Question: at which biaxial strain in the (0001) plane does the volume per atom of PtMo (WC type) reach 14.48 Å³, within 0.03 Å³? Answered by calculations with WC in Quantum ESPRESSO. Available settings for the runs: -3, -2, -1 and 0 %. No other values can be run.

Initial setting 0 %. Result: 15.06 Å³.

Current value: too high. Since stretching a crystal usually gives it more volume, the next setting is -1 %. Result: 14.87 Å³.

The last two runs, joined by a straight line, put the target near -3.1 %. At -3 %, the nearest setting, the result is 14.50 Å³.

The target was 14.48 Å³, and this result is within tolerance. Done.